The aim was to identify, among 10 crystals that contain cobalt, a crystal whose formation energy is −2.999 eV/atom to within 0.020 eV/atom, with each candidate calculated in turn by PBEsol in GPAW 26.7.0.

The following table lists the mean atomic mass, already known, for each of the candidates.

| candidate | structure | mean atomic mass (u) |
|---|---|---|
| Mn3CoNiPt | P4mm | 80 |
| Co2Pd2Si3Ge | Pm | 61 |
| CoNiW4 | R-3m | 142 |
| AlCo3 | Cu3Au type | 51 |
| La3Al2CoO9 | P4/mmm | 45 |
| CoNi3Ge4 | Pm | 66 |
| Fe5Co3NiPt | Amm2 | 71 |
| MnCoNi3Pt3 | P4mm | 109 |
| NbMnGaCo | F-43m | 69 |
| CoCuW8Si2 | P422 | 137 |

Earlier results for crystals that contain cobalt show that those with a higher mean atomic mass mostly have a higher formation energy. This guides the choice among the candidates. For the first candidate, CoCuW8Si2, the calculation gives −0.048 eV/atom. With the result above the target, we turned to La3Al2CoO9, whose mean atomic mass of 45 u is lower, and found −3.007 eV/atom. This matches the target of −2.999 eV/atom within the tolerance, so this crystal is the one in question.